The task is to find the strain along [11-20] under uniaxial stress at which WMoTeSe3 (P3m1) has a minimum direct gap of 0.97 eV, within 0.01 eV, using rev-vdW-DF2 in VASP. The choice is limited to -2.25, -1.5, -0.75 and 0 %, since runs are possible only there.

The first run, at -2.25 %, gives 1.00 eV. At the first setting, which lies at one end of those available, the value is too high. It follows that the next candidate is -0.75 %. This run gives 0.94 eV. A linear estimate from the last two runs puts the target near -1.50 %. The closest available setting is -1.5 %, which gives 0.97 eV. The result is within the tolerance, and no further run is needed.